Which biaxial strain in the (0001) plane gives SiGe2Sn (R3m) the mean nearest-neighbour distance I want

At which biaxial strain in the (0001) plane does the mean nearest-neighbour distance of SiGe2Sn (R3m) reach 2.5052 Å, within 0.0010 Å? I answered this with PBE calculations in VASP 6.6.1. I have 0, +0.8, +1.6 and +2.4 % to choose from when setting up runs, and nothing in between.

I started at 0 %, which gives 2.4893 Å. The result so far is too low. Since stretching a crystal usually moves its atoms apart, I moved to +0.8 %, which gives 2.4971 Å. A straight line through the last two runs reaches the target at about +1.63 %. The nearest setting available is +1.6 %, which gives 2.5049 Å. The target of 2.5052 Å is met within the tolerance, and the search stops.